Among 12 crystals that contain antimony, we looked for one with a volume per atom of 18.25 Å³, within 0.60 Å³. The volume per atom was calculated with PBE in CP2K, candidate by candidate.

Each candidate came with a known mean atomic mass, shown below.

```
candidate,structure,mean atomic mass (u)
Al2BiSb,P-4m2,96
AlSb,P4/mmm,74
Li4YSbO6,C2,28
InGeSbS4,I-4m2,62
CsK3Cd4Sb4,P2/m,99
AlGa3Sb4,P-43m,90
Ba4NbSbS8,C2/m,73
In2BSb2P,C2/m,86
GaInSb2,R3m,107
In4SbAs3,Cm,101
GaInSbN,P3m1,80
SrPtSb3,I4mm,130
```

Among crystals that contain antimony, a higher mean atomic mass had mostly gone with a larger volume per atom in earlier results. We used this to choose.

First came In2BSb2P. Its volume per atom was 24.99 Å³. Too high. The next candidate needed a lower mean atomic mass. InGeSbS4 had 62 u and gave 23.04 Å³. Above the target. A crystal with a lower mean atomic mass was needed. We took Li4YSbO6 (28 u), which gave 10.77 Å³. The search ended without a match. The results so far and the search rule put the wanted mean atomic mass between 28 u and 62 u. No untried candidate lay in that range. The closest result was that of InGeSbS4, at 23.04 Å³.